This page tracks a search: what biaxial strain in the (001) plane brings the mean nearest-neighbour distance of Te (Pm-3m) to 3.070 Å, to within 0.006 Å? The calculations use PET-OMAD-S in UPET. The workflow accepts only -3.6, -2.4, -1.2 and 0 % as settings, so the answer has to come from this list.

Starting at 0 %, we obtain 3.145 Å.

With the value too high, we turn to −2.4 %, because stretching a crystal usually moves its atoms apart. This run gives 3.070 Å.

This lies within the tolerance, so the search stops here after two runs.